Among 8 films with (0001) faces, a crystal with an ionisation energy of 6.25 eV is sought, within a tolerance of 0.10 eV. Each candidate is calculated in turn, with PBE in GPAW 26.7.0. The structures used here are those obtained from a relaxation with PBEsol.

From previous calculations, the following values of the band gap are known for the candidates.

```
candidate      crystal structure                    film  band gap (eV)
Na3Bi(0001)             P6_3/mmc                   9.6 Å          0.153
Lu2O3(0001)                P-3m1                  17.2 Å          3.710
Ba3GaN3(0001)                  –  8 Å, Ga at the surface          0.604
Al3GaO6(0001)                  –  9 Å, Ga at the surface          3.962
CO2(0001)                 P3_221                   4.6 Å          5.453
Ge(0001)                P6_3/mmc        13.1 Å, H-capped          0.312
Si(0001)                P6_3/mmc        12.6 Å, H-capped          0.828
GaInO3(0001)                 R-3                  18.8 Å          1.810
```

For films with (0001) faces, previous results indicate that the ionisation energy is mostly higher when the band gap is larger. This is used to order the candidates.

1. For Ba3GaN3(0001), the first candidate, the calculation gave 2.89 eV.
2. The result falls short of the target. The next candidate is therefore Al3GaO6(0001), whose band gap is larger at 3.962 eV. Its result was 6.29 eV.

This identifies the crystal in question, and no further candidates were examined.